Search over biaxial strain in its plane for a target minimum optical phonon frequency of ZrS2 (single layer)

Calculations with MACE-MPA-0 in MACE 0.3.16 are used to find the biaxial strain in its plane at which the minimum optical phonon frequency of ZrS2 (single layer) comes to 179.7 cm⁻¹, within 2.0 cm⁻¹. Calculations can be carried out only at the following settings: -1, 0, +1 and +2 %.

A first run was made at +2 %, giving 148.5 cm⁻¹. The first run was made at an end of the available range, and the value obtained was too low. Only settings on one side therefore remain, and 0 % is used next. A value of 169.4 cm⁻¹ is obtained. A straight line through the last two runs reaches the target at about −1.0 %. The nearest available setting, −1 %, was run next and gave 180.2 cm⁻¹. This agrees with the target of 179.7 cm⁻¹ within the tolerance. The search is therefore completed, after three runs.

A summary of all runs is given below, arranged in the order of their execution.

| strain (%) | min. optical phonon at Γ (cm⁻¹) |
|---|---|
| 2 | 148.5 |
| 0 | 169.4 |
| −1 | 180.2 |